Adjusting thickness of a film with (11-20) faces to reach a set electron affinity in Li3LaSeC (P3m1)

This search looked for the thickness of a film with (11-20) faces that brought the electron affinity of Li3LaSeC (P3m1) to 2.410 eV, with a tolerance of 0.020 eV, using PBE in Quantum ESPRESSO. Runs were possible only at the following settings: 4, 6.1, 8.1 and 10.1 Å.

The first run, at 10.1 Å, gave 1.942 eV. The first run sat at one end of the range of settings and fell short of the target. With settings left on one side only, 8.1 Å was chosen next. It gave 2.109 eV. Continuing in the same direction, the next run was made at 6.1 Å. The result was 2.197 eV. Since the last step had not gone far enough, the next run went on to 4 Å. It gave 2.417 eV. This met the tolerance, and no further runs were needed. In total, four runs were made.